Searching among crystals that contain yttrium for a chosen Debye temperature

Here we search 10 crystals that contain yttrium for a Debye temperature of 133.5 K, allowing 8.0 K. The calculations use MACE-MPA-0 in MACE and treat one candidate at a time.

Before starting, it helps to recall the volume per atom of the candidates, known from earlier calculations:

```
candidate         volume per atom (Å³)
La5YO9 (R3)                     16.091
YInN2 (P4/mmm)                  14.002
YNbNi2Sn2 (R3m)                 19.778
Y4BiSb3 (Pm-3m)                 30.543
YCo3Ir2 (P6/mmm)                15.458
YZnNi4 (Cmmm)                   14.143
Y2TeO6 (R-3)                    17.665
La3Y3Ta2O14 (C2)                14.596
Y2ZrO5 (Pnma)                   14.812
LaYTe3 (P3m1)                   35.674
```

Earlier results for crystals that contain yttrium show that those with a larger volume per atom mostly have a lower Debye temperature. We use this to guide the choice of candidates. The first candidate is La3Y3Ta2O14, and its Debye temperature comes out as 444.4 K. Since the value is too high, the next candidate should have a larger volume per atom. We take LaYTe3, with 35.674 Å³, which gives 136.7 K. Since this falls within the tolerance, this crystal is the answer, found after two runs.